Among 12 films that contain magnesium, which has an ionisation energy of 4.7 eV, within 0.1 eV? We calculate the ionisation energy for one candidate after another with PBE in VASP. Earlier calculations give the following values of band gap for the candidates.

```
candidate          crystal structure    film  band gap (eV)
MgCdSeS(11-20)                  P3m1   4.2 Å           2.72
Mg3ZnO4(11-20)                  P3m1   6.6 Å           2.34
CaMg2Sn2S5(100)               I4/mmm   8.0 Å           1.44
MgSiO3(0001)                     R-3  18.3 Å           4.09
MgCdTe2(11-20)                   R3m   4.6 Å           2.35
Mg3Zn2O5(010)                   Immm   6.4 Å           2.29
MgCdS2(11-20)                   P3m1   4.1 Å           2.92
KMgAs(100)                    P4/nmm   9.2 Å           0.90
Mg3Se2S(11-20)                  P3m1   4.2 Å           3.18
Mg4Te3Se(11-20)                 P3m1  11.3 Å           2.48
Mg2ZnHgTe4(11-20)                R3m   6.9 Å           1.58
Mg3PN(100)                      Pnma   5.9 Å           1.33
```

Earlier results for films that contain magnesium show that those with a larger band gap mostly have a higher ionisation energy. This guides the choice of the next candidate.

For Mg3Zn2O5(010), the first candidate, the calculation gives 5.2 eV. This result is too high. A crystal with a smaller band gap is tried next. That is Mg2ZnHgTe4(11-20), with a band gap of 1.58 eV. It gives 5.4 eV. This departs from the rule of thumb, since the result for Mg2ZnHgTe4(11-20) moved away from the target. The band gap is not all that counts. The search continues. Since the value is too high, we choose Mg3PN(100), which has a smaller band gap of 1.33 eV. The calculation yields 4.0 eV. A straight line through the last two results puts the target at a band gap of about 1.46 eV. Of the remaining candidates, CaMg2Sn2S5(100) comes nearest (1.44 eV). It gives 4.7 eV. This is the required crystal. The search took four runs.